## Finding the right share of Te replaced by Se for a chosen mean nearest-neighbour distance in WTe2 (single layer)

Our target is a mean nearest-neighbour distance of 2.63 Å for WTe2 (single layer), within 0.01 Å, and the setting to vary is the share of Te replaced by Se. Each run is a PET-MAD-S 1.6+D3(BJ) calculation in UPET 0.3.1. Any answer has to come from a short list, since runs are available at 0, 37.5, 50, 87.5 and 100 % and nowhere in between.

The first run, at 100 %, gives 2.54 Å.

The search began at an extreme setting, and the result came out too low. That leaves settings on one side only. Trying 87.5 % next gives 2.56 Å.

We are heading the right way but have not gone far enough, so 50 % comes next. It gives 2.61 Å.

A straight line through the last two runs reaches the target at about 35 %. The nearest available setting is 37.5 %, which gives 2.63 Å.

This falls within the tolerance of the target, and the search ends after four runs.